### Finding a crystal with a chosen minimum direct gap among crystals that contain aluminium

Aim: a crystal among 11 crystals that contain aluminium with a minimum direct gap of 2.09 eV, within 0.10 eV. Method: PBE in VASP 6.6.1, one candidate at a time.

For each candidate the volume per atom is available from earlier calculations and is listed here.

| candidate | structure | volume per atom (Å³) |
|---|---|---|
| AlSb4P5 | R3m | 32.773 |
| KLaAl2As2 | Pm | 32.066 |
| Al4AsP3 | P-43m | 21.494 |
| AlAgSeS | I2_12_12_1 | 23.347 |
| ScAl2N3 | I-4m2 | 11.916 |
| Sc2AlGa3N6 | P2/m | 10.222 |
| SrHfAl2O6 | P-3m1 | 12.274 |
| BaZrAl2O6 | Imm2 | 11.287 |
| LaAl2GaO6 | R3 | 10.733 |
| Al6BAs6P | Imm2 | 21.721 |
| SrHfAl2O6 | P4/mmm | 10.220 |

In earlier results for crystals that contain aluminium, the ones with a larger volume per atom have mostly shown a smaller minimum direct gap. This guides which candidate I try next.

I begin with KLaAl2As2 and obtain a minimum direct gap of 0.25 eV. Since the result falls short of the target, I choose Al4AsP3, with a smaller volume per atom of 21.494 Å³. It yields 1.31 eV. The linear estimate points to a volume per atom of about 13.715 Å³. I take SrHfAl2O6 (P-3m1), whose volume per atom of 12.274 Å³ is nearest among the remaining ones, and get 2.85 eV. Outcome: no crystal found. The window for the volume per atom set by the results and the search rule runs from 12.274 Å³ to 21.494 Å³, and I have no untried candidate inside it. Closest result: SrHfAl2O6 (P-3m1), 2.85 eV.